Using VASP with PBE+rVV10L, candidates among 11 crystals of four elements are calculated one by one until one has an effective electron mass of 0.12 mₑ, within 0.03 mₑ. Relaxation of the structures was done separately, with PBEsol, before the runs listed here. Earlier calculations give the minimum direct gap of each candidate:

| candidate | minimum direct gap (eV) |
|---|---|
| BeCd5Se3S3 (P3m1) | 0.645 |
| MgInS2I (P2/m) | 1.382 |
| LaNbPb2O6 (Fm-3m) | 1.619 |
| Cd2SiGeO6 (R-3) | 1.859 |
| La2YScO6 (P4/mmm) | 1.874 |
| BeCdSeS (R3m) | 1.113 |
| SrCaSn2O6 (P4/mmm) | 1.698 |
| Na2ScAuF6 (Fm-3m) | 1.080 |
| YNbPb2O6 (Fm-3m) | 2.264 |
| NaCuI2O6 (Pc) | 1.187 |
| Lu2ScAlO6 (I4/m) | 3.624 |

Choice of candidate uses a trend from earlier results: among crystals of four elements, those with a larger minimum direct gap mostly have a larger effective electron mass. Beginning with BeCdSeS gives 0.16 mₑ. To bring the value down, Na2ScAuF6 is chosen (minimum direct gap 1.080 eV, smaller). Result: 0.60 mₑ. Contrary to the guide, Na2ScAuF6 gives a result further from the target. The search goes on with the minimum direct gap as a rough pointer only. Since the value is too high, a crystal with a smaller minimum direct gap is chosen next. This is BeCd5Se3S3, with 0.645 eV, and it gives 0.11 mₑ. That matches. Search done after three runs.